Selection from crystals of four elements by bulk modulus

A crystal with a bulk modulus of 82 GPa, within 1 GPa, was sought among 11 crystals of four elements. The bulk modulus was calculated for one candidate after another with Stillinger-Weber in LAMMPS. Earlier calculations have already provided the volume per atom of every candidate. These values are listed here:

```json
[
  {"candidate": "ZnCd3SeS3 (P3m1)", "volume per atom (Å³)": 24.320},
  {"candidate": "Zn2Cd2HgS5 (R3m)", "volume per atom (Å³)": 22.722},
  {"candidate": "Zn3CdSeS3 (R3m)", "volume per atom (Å³)": 21.849},
  {"candidate": "Cd2HgTe2Se (Imm2)", "volume per atom (Å³)": 31.831},
  {"candidate": "Zn2CdHg3Se6 (P3m1)", "volume per atom (Å³)": 26.102},
  {"candidate": "Zn3Cd3Te4Se2 (Pm)", "volume per atom (Å³)": 28.987},
  {"candidate": "ZnCd2Hg2Te5 (Imm2)", "volume per atom (Å³)": 32.659},
  {"candidate": "Cd2Hg2TeSe3 (Pm)", "volume per atom (Å³)": 29.257},
  {"candidate": "Zn8TeSe2S5 (Pm)", "volume per atom (Å³)": 21.839},
  {"candidate": "Zn3Cd5Se7S (R3m)", "volume per atom (Å³)": 25.353},
  {"candidate": "Zn3Hg3Se2S4 (P1)", "volume per atom (Å³)": 23.429}
]
```

For crystals of four elements, a larger volume per atom has been found in earlier results to go mostly with a lower bulk modulus. The choice was guided by this.

For ZnCd3SeS3, the first candidate, the bulk modulus came out as 65 GPa. To bring the result up, Zn3CdSeS3 was taken next, as its volume per atom of 21.849 Å³ is smaller. It gave 82 GPa. The target of 82 GPa is met within the tolerance, so this crystal is the one that was sought.